This search asks at which pressure the minimum direct gap of ZnTe (zinc blende) reaches 1.040 eV, within 0.020 eV. RPBE calculations in Quantum ESPRESSO answer it. For this question, the data set offers runs at 0, 1, 2 and 4 GPa and nowhere else.

We start at 4 GPa and obtain 1.420 eV. A value that is too high at the outermost setting leaves only one direction open. The search therefore tries 2 GPa next and obtains 1.240 eV.

Drawing a straight line through the last two results, we expect the target at about −0.2 GPa. The run at 0 GPa, the nearest option, yields 1.043 eV. This lies within the tolerance, so the search stops.